Among 11 crystals that contain rhenium, we look for one with a Young's modulus of 279.0 GPa ± 10.0 GPa. Candidates are calculated one by one with PBEsol in the unnamed plane-wave code.

Known formation energies of the candidates, from earlier calculations:

\begin{tabular}{lrr}
\hline
candidate & structure & formation energy (eV/atom) \\
\hline
GaRe3 & Pm-3n & 0.26 \\
BaReF6 & R-3m & -2.78 \\
Zr2Ta2ReW & C2/m & -0.21 \\
NbRe2 & CdI2 type & -0.02 \\
Zr3TiRe8 & P3m1 & -0.30 \\
Sr2VReS6 & Fm-3m & -1.03 \\
Sr2VReO6 & Fm-3m & -2.52 \\
Ca2LiReO6 & Fm-3m & -2.34 \\
Ba2LiReO6 & Fm-3m & -2.46 \\
TaReMoP3 & P-6 & -0.70 \\
ReW3 & P4\_2/mmc & 0.13 \\
\hline
\end{tabular}

For crystals that contain rhenium, a higher formation energy has mostly gone with a higher Young's modulus in earlier results, and the choice follows this.

The search starts with BaReF6, which gives 59.0 GPa.

The result is below the target. A higher formation energy is needed, so Zr3TiRe8 (−0.30 eV/atom) comes next and gives 200.0 GPa.

To raise the result, the next crystal has a higher formation energy: GaRe3, 0.26 eV/atom, giving 272.4 GPa.

The search is over: this is the crystal sought. Total: three runs.